Search over biaxial strain in the (0001) plane for a target mean nearest-neighbour distance in TiSe2 (P6_3mc)

The search described below seeks the biaxial strain in the (0001) plane at which TiSe2 (P6_3mc) has a mean nearest-neighbour distance of 2.525 Å, within 0.001 Å, with every run done with r2SCAN+D3(BJ) in GPAW 26.7.0. Runs are available at -3, -2, -1 and 0 % and at no other settings, which means the setting in question can only be one of these.

The search begins at 0 %, where the result is 2.546 Å. It is known that stretching a crystal usually moves its atoms apart. With the current value too high, this pointed the search toward −2 %, and the run there gave 2.531 Å. A linear estimate from the last two results places the target near −2.8 %. The closest setting available is −3 %, where the value is 2.525 Å. Since the value is within the tolerance, the search ends at this run, having used three runs in total.